### Cd2SiSnP4 (I-4): the biaxial strain in the (110) plane that gives a chosen band gap

At which biaxial strain in the (110) plane does the band gap of Cd2SiSnP4 (I-4) come to 1.102 eV? The tolerance is 0.020 eV. Runs are done with PBEsol in GPAW. Before these calculations, the geometries were relaxed with r2SCAN. The choice is limited to -2.4, -1.2, 0, +1.2 and +2.4 %. Runs at other settings are not possible.

First setting +2.4 %. The value comes out as 0.812 eV. Run one was at an extreme setting. The value was below the target. Only one direction is left to search. +1.2 % was tried next. Result: 1.001 eV. By a straight line through the last two results, the target lies near +0.6 %. 0 % is the closest setting available. It yields 1.094 eV. This is close enough. The search is complete after three runs.